Calculations with r2SCAN in VASP 6.6.1 are made one candidate at a time to find which of 13 films that contain caesium has an ionisation energy of 9.840 eV, within 0.200 eV. Previously calculated values of band gap are as follows.

\begin{tabular}{lrrr}
\hline
candidate & crystal structure & film & band gap (eV) \\
\hline
CsAsF6(11-20) & R-3 & 11.1 Å & 6.537 \\
CsGeCl3(11-20) & R3m & 11.6 Å & 3.138 \\
CsCSN(100) & Pnma & 15.9 Å & 4.844 \\
CsCdBr3(10-10) & P6\_3/mmc & 13.2 Å & 3.726 \\
CsCd4As3(11-20) & R-3m & 9.0 Å & 0.583 \\
CsYHgSe3(110) & Cmcm & 12.2 Å & 2.337 \\
CsCl(110) & CsCl type & 5.6 Å & 5.119 \\
Cs2PtH3F3(110) & Fmm2 & 12.4 Å & 2.898 \\
CsClO3(11-20) & R3m & 6.3 Å & 6.026 \\
Cs2PtC2(11-20) & P-3m1 & 8.6 Å & 0.803 \\
CsAuBr3(100) & I4/mmm & 15.3 Å & 1.165 \\
Cs4CdAsP(11-20) & R3m & 9.3 Å & 0.621 \\
Cs2PtBr6(110) & Fm-3m & 15.0 Å & 1.559 \\
\hline
\end{tabular}

In earlier results for films that contain caesium, the ionisation energy is mostly higher when the band gap is larger. This relation is used to select the next candidate.

Candidate 1 is CsYHgSe3(110), and the result is 5.368 eV. With the result too low, the search turns to a larger band gap. CsAsF6(11-20), with 6.537 eV, gives 9.705 eV. This crystal therefore meets the criterion, and the search stops after two runs.